Using HSE06@PBE in GPAW 26.7.0, we calculate the band gap of one candidate at a time, looking among 13 crystals of space group R3 for one that gives 3.4 eV within 0.2 eV. The structures used here were relaxed beforehand with PBEsol, another method. Each candidate's mean atomic mass is known in advance and appears in the table.

```
candidate       mean atomic mass (u)
ZnCdSi2Se6                        71
Ga7As3P4                          60
Na2TaNbO6                         42
ZnCdGePbO6                        55
Ga5InAs4P2                        69
Na2Li2Ta3NbO12                    44
CsCdN3O6                          35
MgZnGe2O6                         33
LiSn2BiO6                         55
Al3Ga3WO12                        35
MgZnSiGeO6                        29
LiHgAs3O6                         48
Al3InS6                           39
```

For crystals of space group R3, earlier results suggest that a higher mean atomic mass usually goes with a smaller band gap. This helps us decide which candidate to try.

Starting with Ga7As3P4, we get a band gap of 2.1 eV.

Too low. The next candidate should have a lower mean atomic mass, so we take LiHgAs3O6, at 48 u, and get 3.4 eV.

We are now close enough to the target of 3.4 eV, and this crystal is the one we wanted.